The question for this entry: which of 13 crystals that contain molybdenum has a shear modulus of 91 GPa, within 4 GPa? We calculate the shear modulus with PET-MAD-S 1.6 in UPET, one candidate at a time. Before starting, it helps to have the formation energy of each candidate at hand. These values come from earlier calculations:

| candidate | formation energy (eV/atom) |
|---|---|
| Hf2Mo2C3N (R3m) | -0.7208 |
| TaMo2 (Fmmm) | -0.0708 |
| Nb3Mo3C2N4 (P-3m1) | -0.5024 |
| TiMo3N4 (P2/m) | -0.8356 |
| HfNb2MoN4 (Cm) | -1.2299 |
| WMoSi4 (P4/nmm) | -0.3903 |
| HfMoC (P3m1) | -0.5251 |
| TaMoC2 (P-6) | -0.0900 |
| TaRe2Mo (P2/m) | -0.1004 |
| AlMoC (P31m) | -0.0139 |
| Mo2SiP (P-6m2) | -0.5337 |
| NbW2Mo3 (C2/m) | -0.0297 |
| HfMo3N4 (P-6m2) | -0.6730 |

For crystals that contain molybdenum, earlier results show a shear modulus that is mostly lower where the formation energy is higher. We let this guide which candidate to try.

Our first calculation is for Mo2SiP: 161 GPa. To bring the value down we choose a higher formation energy: NbW2Mo3 has -0.0297 eV/atom and gives 94 GPa. That is close enough to 91 GPa, and this crystal is the one we were after.